### Biaxial strain in the (001) plane as a control on the mean nearest-neighbour distance of Ta2AsP (Imm2)

Using r2SCAN in GPAW, the biaxial strain in the (001) plane is varied until the mean nearest-neighbour distance of Ta2AsP (Imm2) lies within 0.0020 Å of 2.5477 Å. The available settings were limited to -3, -2, -1 and 0 %.

Starting at 0 %, the calculation gives 2.5526 Å.

So far the result is too high, and because stretching a crystal usually moves its atoms apart, the search moves to −2 %. There the calculation gives 2.5337 Å.

The runs at −2 % and 0 % lie on either side of the target, so −1 % is chosen next. The result is 2.5429 Å.

Since the target of 2.5477 Å falls between the results for −1 % and 0 %, and no setting lies between these two, no run can meet the tolerance. Setting −1 % gives the closest value, 2.5429 Å. Interpolating linearly, the target would be reached at about −0.5 %.

For reference, each run described above appears in the following table, in order of execution.

```json
[
  {"strain (%)": 0, "mean nearest-neighbour distance (Å)": 2.5526},
  {"strain (%)": -2, "mean nearest-neighbour distance (Å)": 2.5337},
  {"strain (%)": -1, "mean nearest-neighbour distance (Å)": 2.5429}
]
```